## Finding the biaxial strain in the (100) plane that gives W4Mo (C2/m) a set volume per atom

The volume per atom of W4Mo (C2/m) depends on the biaxial strain in the (100) plane. We look for the setting that gives 16.34 Å³, within 0.03 Å³. Each run uses PBE in CP2K. We restrict the search to the settings we can compute, which are 0, +0.8, +1.6 and +2.4 %.

We begin with 0 %. This gives 15.97 Å³. Our current result is too low. Because stretching a crystal usually gives it more volume, we choose +0.8 % next. That run gives 16.13 Å³.

The linear estimate from the last two runs is about +1.85 %. The nearest setting we can use is +1.6 %. The result is 16.28 Å³. One step more in the same direction: +2.4 %. The result is 16.44 Å³. No setting meets the target of 16.34 Å³. The settings +1.6 % and +2.4 % are neighbours, and the target lies between their results. Neither result falls within the tolerance. The closest is +1.6 %, with 16.28 Å³. A straight line between the two results reaches 16.34 Å³ at about +1.90 %.